For NbB2 (P6/mmm), the share of Nb replaced by Mo that gives a volume per atom of 8.93 Å³, within 0.02 Å³, is sought with PET-OMAD-S calculations in UPET. Only the settings 0, 33.3, 66.7 and 100 % are available for runs.

Run one: 100 %, with 8.63 Å³.

The first run used the extreme setting and gave a value that is too low, so only settings on one side remain. The next is 33.3 %, which gives 8.94 Å³.

That meets the target of 8.93 Å³ within tolerance. The search stops here, after two runs.